## Choice of a crystal among crystals of space group F-43m that contain silver by density

The task is to find, among 10 crystals of space group F-43m that contain silver, one with a density of 5.651 g/cm³ within 0.300 g/cm³. Candidates are calculated one by one with PBEsol in SIESTA.

The table lists the known mean atomic mass of every candidate.

| candidate | mean atomic mass (u) |
|---|---|
| MgScTlAg | 95.4 |
| MgTiTlAg | 96.1 |
| NiCu2Ag | 73.4 |
| Ag2AuSn | 132.9 |
| MgHfTlAg | 128.8 |
| Li2AlAg | 37.2 |
| Li2AgPb | 82.2 |
| InNiAgAu | 119.6 |
| MgZrTlAg | 106.9 |
| CsRbInAgF6 | 55.5 |

Among crystals of space group F-43m that contain silver, a higher mean atomic mass has mostly gone with a higher density in earlier results, and the search uses this as a guide.

First comes Li2AlAg. Its density is 4.065 g/cm³. To raise the result, a crystal with a higher mean atomic mass is taken: CsRbInAgF6 (55.5 u). Its result is 5.199 g/cm³. Drawing a straight line through the last two results gives a mean atomic mass of about 62.8 u. NiCu2Ag, with 73.4 u, lies nearest and yields 9.750 g/cm³. The search ends without a match. From the results so far and the rule that guided the search, the wanted crystal should have a mean atomic mass between 55.5 u and 73.4 u, yet no untried candidate falls in that range. The closest result was 5.199 g/cm³, for CsRbInAgF6.